We seek the pressure at which Pt (fcc) attains a shortest interatomic distance of 2.593 Å, within 0.010 Å, using r2SCAN calculations in the unnamed plane-wave code. Calculations are, however, available only at -2, -1, 0, 7, 15, 30, 50, 75 and 100 GPa, so the answer must be drawn from these settings alone.

A first calculation at 30 GPa produces 2.706 Å. 100 GPa is the setting taken next. The reasoning is straightforward: the value is at present too high, and pressure usually brings the atoms closer together. At 100 GPa the calculation gives 2.598 Å. The target of 2.593 Å is thereby met to within the tolerance, and the search stops here.